The question is which strain along [001] under uniaxial stress brings the uniaxial stress of SrSe (rock salt) to 1.0 GPa within 0.3 GPa. It is answered by runs with PBE+D3(BJ) in ABINIT 10.8.3. The available settings are limited to -2.4, -1.2, +1.2 and +2.4 %.

At −2.4 %, the first calculation gives −3.0 GPa. So far the value is too low. It is known that more stretching needs more tensile stress. This points to +1.2 % as the next setting. The result is 1.2 GPa.

This is within the tolerance. The search ends. For exactly 1.0 GPa, interpolation between the runs gives about +1.03 %.